Finding the pressure that gives PdTe (NiAs type) the lattice parameter a we want

You wanted to know at which pressure PdTe (NiAs type) has a lattice parameter a of 4.222 Å, to within 0.002 Å. I ran rev-vdW-DF2 in CP2K at several settings to find out. Runs are possible at 0, 1, 2 and 3 GPa and at no setting in between.

The first run, at 0 GPa, gave 4.235 Å. With the current value too high, and given that pressure usually shortens the lattice parameters, the sensible next step was 2 GPa. It produced 4.209 Å. Drawing a straight line through the last two results puts the target near 1.0 GPa, so I went to the closest setting, 1 GPa, and got 4.221 Å. This lands close enough to the target of 4.222 Å, and the search ended after three runs.